### Picking one crystal from crystals that contain selenium by its effective hole mass

Target: an effective hole mass of 0.491 mₑ, within 0.020 mₑ, among 9 crystals that contain selenium. Calculations run one candidate at a time, with TPSS in VASP. Before these runs, all structures were relaxed using PBE+D3(BJ). The candidates, with band gap as known from earlier calculations:

```
candidate          band gap (eV)
BiSb3Te2Se4 (Pm)           0.319
Ga3InSe2S2 (P3m1)          1.091
In4Se3S (P3m1)             0.536
WSeS (P6_3mc)              0.796
WMoSe2S2 (Cm)              0.774
MoTeSe (P-6m2)             0.563
BiSbTeSe2 (R3m)            0.413
W3MoSe8 (Imm2)             0.807
GaInSe2 (R3m)              0.481
```

For crystals that contain selenium, earlier calculations found a larger effective hole mass mostly where the band gap is larger. The next candidate is picked on that basis.

First candidate: In4Se3S, with an effective hole mass of 0.174 mₑ.

To raise the result, the next crystal has a larger band gap: W3MoSe8, at 0.807 eV. Its calculation gives 0.853 mₑ.

A straight line through the last two results puts the target at a band gap of about 0.663 eV. Of those left, MoTeSe comes nearest (0.563 eV) and gives 0.738 mₑ.

MoTeSe gave the closest result, 0.738 mₑ. By the rule guiding the search and the results so far, the wanted crystal needs its band gap between 0.536 eV and 0.563 eV. No untried candidate is in that window, so the search stops after three runs.